The question is at which biaxial strain in the (10-10) plane the mean nearest-neighbour distance of ZnHg4S5 (R3m) reaches 2.5082 Å, within 0.0010 Å. This can be answered with calculations using MACE-MPA-0 in MACE. Of all the settings one might want, only -2.4, -1.6, -0.8 and 0 % can actually be computed.

I started at 0 %, which gives 2.5220 Å.
Here it helps to recall that stretching a crystal usually moves its atoms apart. The value is currently too high, so the next run uses -1.6 % and gives 2.5078 Å.
This result is close enough to 2.5082 Å, and the search ends after two runs.
Interpolated between the calculated points, the setting for exactly 2.5082 Å is roughly -1.555 %.